# The pressure at which TiCo4Ge (P-6m2) reaches a chosen lattice parameter c

At which pressure does TiCo4Ge (P-6m2) have a lattice parameter c of 4.8355 Å, within 0.0080 Å? To find out, we run PBE calculations in the unnamed plane-wave code at several settings. Here the available settings are 0, 5, 10 and 20 GPa, and results exist for no others.

We begin at 0 GPa and obtain 4.9842 Å. The result up to now is too high. It is known that pressure usually shortens the lattice parameters, so the setting should be changed in that sense, and we therefore try 10 GPa, obtaining 4.8991 Å. On a straight line through the last two points, the target lies at about 17.5 GPa. The closest setting we can use is 20 GPa, and there the result is 4.8317 Å. With this result inside the tolerance, the search is finished.